We vary the pressure for SiO2 (I-42d). The goal is a band gap of 7.219 eV, within 0.030 eV. The calculations use r2SCAN in GPAW. The runs are limited to 0, 2, 4 and 8 GPa.

The first setting tried is 0 GPa. It yields 6.602 eV. The first run used the setting at one end of the range, and its result was too low. Only settings on one side of it are left. The next run uses 2 GPa. It gives 6.886 eV. A linear estimate from the last two runs points to about 4.3 GPa. We take the nearest setting, 4 GPa. The result is 7.081 eV. The step went in the right direction. It was not large enough. At 8 GPa we get 7.235 eV. The result agrees with 7.219 eV within the tolerance. The search ends after four runs. Interpolation gives a finer answer. Exactly 7.219 eV would need about 7.58 GPa.